This section records a search among 10 crystals that contain lead for one with a maximum zone-centre phonon frequency without LO shift of 163.27 cm⁻¹, within 30.00 cm⁻¹. Each candidate was calculated in turn with MACE-MPA-0 in MACE.

Earlier calculations give the volume per atom of all candidates, as listed below.

```json
[
  {"candidate": "Fe2Co4SiPb", "structure": "R-3m", "volume per atom (Å³)": 12.71},
  {"candidate": "Li2PbSb2O7", "structure": "I4/mmm", "volume per atom (Å³)": 12.41},
  {"candidate": "SiSnPbO6", "structure": "P2", "volume per atom (Å³)": 19.96},
  {"candidate": "Pb4As2O", "structure": "I4/mmm", "volume per atom (Å³)": 26.46},
  {"candidate": "Zr2HfPb3O9", "structure": "Cmmm", "volume per atom (Å³)": 14.77},
  {"candidate": "Hf2SiPbO8", "structure": "I-4m2", "volume per atom (Å³)": 12.59},
  {"candidate": "Mg10CdPb", "structure": "P-62m", "volume per atom (Å³)": 23.15},
  {"candidate": "PbZrO3", "structure": "P4mm", "volume per atom (Å³)": 15.19},
  {"candidate": "Sc2SnPbO6", "structure": "Pmn2_1", "volume per atom (Å³)": 12.97},
  {"candidate": "GePb", "structure": "wurtzite", "volume per atom (Å³)": 31.91}
]
```

I relied on a trend seen in earlier results for crystals that contain lead: where the volume per atom is larger, the maximum zone-centre phonon frequency without LO shift mostly falls.

For the first candidate, Li2PbSb2O7, the maximum zone-centre phonon frequency without LO shift is 703.59 cm⁻¹. Too high, so I looked for a larger volume per atom and took Pb4As2O (26.46 Å³). The result is 142.65 cm⁻¹. This is the crystal sought, with a value that matches 163.27 cm⁻¹ within the tolerance.